Using PBE+D3(BJ) in the unnamed plane-wave code, runs at several settings of strain along [0001] under uniaxial stress are made until the band gap of Ga3InSeS3 (P3m1) lies within 0.010 eV of 1.024 eV. Results can be obtained for -3, -2, -1 and 0 %, and for no other settings.

To begin, -3 % is tried, giving 0.865 eV. Result of the first run: too low, at an extreme setting. That leaves the settings on one side only. Next: -1 %, which gives 1.024 eV. That result is close enough to the target of 1.024 eV, and the search stops after two runs.